# Matching a wanted minimum direct gap within crystals that contain tellurium

We look for a crystal with a minimum direct gap of 1.63 eV, give or take 0.09 eV, among 9 crystals that contain tellurium. Each candidate is calculated in turn with B3LYP in VASP. All structures used here were first relaxed with PBE. For every candidate we already know the mean atomic mass, as listed below.

| candidate | structure | mean atomic mass (u) |
|---|---|---|
| Ge2TeSe | R-3m | 87.96 |
| MgTe | rock salt | 75.95 |
| BaZrAg2Te4 | Cmm2 | 119.34 |
| Cd2TeSe | R3m | 107.85 |
| ZnCdTeSe | Pmm2 | 96.09 |
| Mg3Te2S | I-4m2 | 60.03 |
| Cd3TeSeS | P3m1 | 95.98 |
| Zn2TeSe | P3m1 | 84.33 |
| NaAuTe | P6_3/mmc | 115.85 |

In crystals that contain tellurium, as earlier results show, the minimum direct gap mostly decreases as the mean atomic mass becomes higher. This served as our guide in the search.

The first candidate is Cd2TeSe, and its minimum direct gap comes out as 1.23 eV. Too low, so we move to a lower mean atomic mass. The candidate ZnCdTeSe has 96.09 u and gives 1.62 eV. Since this crystal meets the target, we stop here.